**Finding the pressure that gives CdS (zinc blende) a target mean nearest-neighbour distance**

For CdS (zinc blende), we search for the pressure that gives a mean nearest-neighbour distance of 2.4761 Å within 0.0040 Å, using PET-MAD-S 1.6 in UPET 0.3.1. A run is possible at 0, 2, 4, 6 and 8 GPa, and at no setting in between or beyond.

A first run at 0 GPa returns 2.5447 Å.
The value so far is too high. Since pressure usually brings the atoms closer together, the search moves to 2 GPa, which gives 2.5183 Å.
A linear estimate from the last two runs puts the target near 5.2 GPa. We run at 6 GPa, the closest setting available, and obtain 2.4741 Å.
With this result inside the tolerance, the search is complete.